### Tuning the mean nearest-neighbour distance of Ni3Pd3Si2Ge (P-6) through the biaxial strain in the (0001) plane

The task is to determine the biaxial strain in the (0001) plane that brings the mean nearest-neighbour distance of Ni3Pd3Si2Ge (P-6) to 2.33 Å ± 0.01 Å, by calculations with WC in GPAW 26.7.0. Calculations are available only at -3, -2, -1 and 0 %.

The search begins at 0 %, which gives 2.37 Å.

So far the result is too high. It is known that stretching a crystal usually moves its atoms apart. The search therefore moves to −1 %, which gives 2.36 Å.

The last step went the right way but not far enough. The next run, at −3 %, gives 2.33 Å.

This is within the tolerance, and the search ends.